### Target density of GeSnPb6 (P-42m) reached through the biaxial strain in the (001) plane

The biaxial strain in the (001) plane at which the density of GeSnPb6 (P-42m) reaches 7.686 g/cm³, within 0.006 g/cm³, is sought by calculations with r2SCAN in VASP. Calculations are available for -0.75, 0, +0.75 and +1.5 % only.

Starting at 0 %, a value of 7.731 g/cm³ is obtained. It is known that stretching a crystal usually lowers its density. As the current value is too high, +0.75 % is run next and gives 7.689 g/cm³. With this, the tolerance is satisfied. In total, two runs were made.